# Worked example: the biaxial strain in the (0001) plane at which AlGa2InSe4 (P3m1) reaches a given strain normal to the plane

Here the biaxial strain in the (0001) plane is varied until the strain normal to the plane of AlGa2InSe4 (P3m1) lies within 0.100 % of −0.510 %. Every run uses PET-MAD-S 1.6+D3(BJ) and the program UPET 0.3.1. Only the settings -2, -1, +1 and +2 % can be computed. Intermediate values are not available.

The first run, at −1 %, gives 0.488 %. It is known that a crystal that is stretched in a plane usually gets thinner across it. With the present result too high, that points us towards +2 %, and the calculation there gives −1.006 %.

A straight line through the last two runs reaches the target at about +1.0 %. The nearest available setting is +1 %, which gives −0.496 %. The value is now close enough to −0.510 %, and no further runs are needed.